## Adjusting biaxial strain in the (11-20) plane to reach a target mean nearest-neighbour distance in CrN (WC type)

The aim is to find the biaxial strain in the (11-20) plane that brings the mean nearest-neighbour distance of CrN (WC type) to 1.9785 Å, within a tolerance of 0.0030 Å. The calculations are carried out with PET-OMAD-S in UPET 0.3.1. It should be recorded that runs were possible at -2.4, -1.2, 0, +1.2 and +2.4 % and at no other settings.

At +1.2 %, the result was 2.0046 Å. The present result is too high, and because stretching a crystal usually moves its atoms apart, the appropriate side of the range is clear. The next run, at 0 %, returned 1.9962 Å. The last two results, joined by a straight line, indicate roughly -2.5 %. At -2.4 %, the closest setting, the result was 1.9602 Å. A straight line through the last two runs reaches the target at about -1.2 %. The nearest available setting, -1.2 %, gave 1.9774 Å. The result agrees with the target of 1.9785 Å within the tolerance, so no further runs are needed. The search took four runs.